## Candidates among crystals that contain aluminium for a required Fermi velocity

Calculations with revPBE in GPAW 26.7.0 were performed for one candidate at a time, in order to identify among 14 crystals that contain aluminium one whose Fermi velocity is 7.66 ×10⁵ m/s, within 0.30 ×10⁵ m/s. The structures used had been relaxed beforehand with PBEsol. The mean atomic mass of each candidate is already known and is listed below.

| candidate | mean atomic mass (u) |
|---|---|
| Al2NiCu (P2/m) | 44.05 |
| AlGaCo2 (P4/mmm) | 53.64 |
| Al2CuPt (P2/m) | 78.15 |
| AlCoAg (I4mm) | 64.59 |
| AlFe (CsCl type) | 41.41 |
| GaAlSb2 (R-3m) | 85.06 |
| TiAlRu2 (P4/mmm) | 69.25 |
| AlInSbN (Pmm2) | 69.39 |
| Al3Rh (P-6m2) | 45.96 |
| AlRu (CsCl type) | 64.03 |
| AlBSbN (Pmm2) | 43.39 |
| AlNiRu2 (Heusler) | 71.95 |
| AlGe2Sn (Pmm2) | 72.74 |
| AlPt (P4/mmm) | 111.03 |

For crystals that contain aluminium, earlier results indicate that the Fermi velocity is mostly higher where the mean atomic mass is higher. This was taken into account when the candidates were chosen. For AlRu, the first candidate, the calculation gave 5.64 ×10⁵ m/s. As the value fell short of the target, Al2CuPt, whose mean atomic mass is higher at 78.15 u, was calculated next and gave 7.50 ×10⁵ m/s. The result matches the target of 7.66 ×10⁵ m/s, and the search among the crystals was ended.